Calculations with PBE0 in the unnamed plane-wave code are used to search 10 crystals that contain chlorine. The target is a band gap of 5.98 eV, with a tolerance of 0.10 eV. One candidate is calculated at a time. The geometries were not relaxed with the same method. They had been relaxed with PBEsol in advance.

The table gives the mean atomic mass of each candidate. These values are known in advance.

| candidate | structure | mean atomic mass (u) |
|---|---|---|
| Li2Cu2NCl | Immm | 32 |
| KAg2Cl3 | Immm | 60 |
| Na6MnCl8 | Fm-3m | 32 |
| NaLi3AgBr2Cl3 | Imm2 | 42 |
| Na4AgBr2Cl3 | Immm | 47 |
| KIn2Cl3 | Immm | 63 |
| Na3LiAgBr2Cl3 | Imm2 | 45 |
| Li4AgBr2Cl3 | Immm | 40 |
| Na2Li2AgBr2Cl3 | Imm2 | 43 |
| KNa2Cl3 | Immm | 32 |

We draw on earlier results for crystals that contain chlorine. In these, a higher mean atomic mass usually comes with a smaller band gap. The search is guided accordingly.

The search starts with Li4AgBr2Cl3, which gives 5.20 eV.

The value is too low. A lower mean atomic mass is called for, so Na6MnCl8 comes next (32 u). The result is 5.96 eV.

The result matches the target of 5.98 eV. This crystal is the one sought.